At what biaxial strain in the (001) plane does Si7Sn (P-43m) reach a volume per atom of 21.60 Å³, to within 0.03 Å³? To find out, we run LDA calculations in SIESTA at several settings. The set of settings that can be run is fixed to -1, -0.5, 0, +0.5 and +1 %.

At 0 %, the first calculation comes out at 21.37 Å³.

The result so far is too low. Since stretching a crystal usually gives it more volume, the next run moves to +1 %, which gives 21.62 Å³.

This meets the target within the tolerance. The search took two runs in total.

For exactly 21.60 Å³, interpolation between the runs gives a setting of roughly +0.920 %.